To find a band gap of 1.372 eV within 0.100 eV among 12 crystals that contain aluminium, we calculated the candidates one at a time with revPBE in GPAW 26.7.0. These calculations start from structures that were relaxed with PBE beforehand. We already have the mean atomic mass for all candidates, as shown here:

```
candidate          mean atomic mass (u)
InAlN2 (I4_1/amd)                  42.5
NaAlO2 (R-3m)                      20.5
Sc3AlO6 (Cm)                       25.8
AlGa3 (P-6m2)                      59.0
AlGa2InSb4 (Cm)                    96.0
AlGaBN3 (P3m1)                     24.9
AlB2P2N (P3m1)                     20.8
YAlInN3 (P3m1)                     45.5
AlGaInP3 (Cm)                      50.7
AlGa3In2Sb6 (Cm)                   99.7
AlGaSe3 (C2/m)                     66.7
InAlSb2 (P-4m2)                    96.3
```

The choice is guided by earlier results for crystals that contain aluminium, where the band gap is mostly smaller when the mean atomic mass is higher. Starting with AlGaSe3, we get 0.232 eV. That is too low, so next comes a crystal with a lower mean atomic mass: InAlN2, at 42.5 u. It gives 1.440 eV. That fits, so the search stops with this crystal.